Crystals that contain silicon selected by volume per atom

Among 13 crystals that contain silicon, one with a volume per atom of 15.7 Å³ within 0.6 Å³ is sought. Candidates are calculated one after another using PBE in VASP.

The candidates and their previously known mean atomic mass are as follows.

```
candidate,structure,mean atomic mass (u)
Si2Ge3,P-6m2,54.81
Si3N4,Pm-3m,20.04
HfSiO4,R3m,45.10
BeSiSb2,P-4m2,70.15
Pd3PtSi,P6/mmm,108.48
Si3C2,P-6m2,21.66
Si3F4,F-43m,22.89
In2SiS5,F-43m,52.25
In2SiS5,Cmcm,52.25
TiSi,P-1,37.98
K2SiB2,P6/mmm,25.58
LiMgZn3Cu4Si3,P1,47.15
Y2Si,cubic Laves,68.63
```

For crystals that contain silicon, previous results show a larger volume per atom in most cases where the mean atomic mass is higher. This relation directs the search. Calculated first, In2SiS5 (F-43m) has a volume per atom of 35.9 Å³. As the result exceeds the target, the next candidate has a lower mean atomic mass. This is Si3C2, at 21.66 u, which gives 10.6 Å³. Following a straight line through the two most recent results leads to a mean atomic mass near 27.83 u. The next candidate is therefore K2SiB2, at 25.58 u, giving 19.2 Å³. The value lies above the target. The search therefore moves to Si3F4, with a lower mean atomic mass of 22.89 u, and obtains 15.8 Å³. With its result inside the tolerance, this crystal is the one sought, and no further candidates are examined.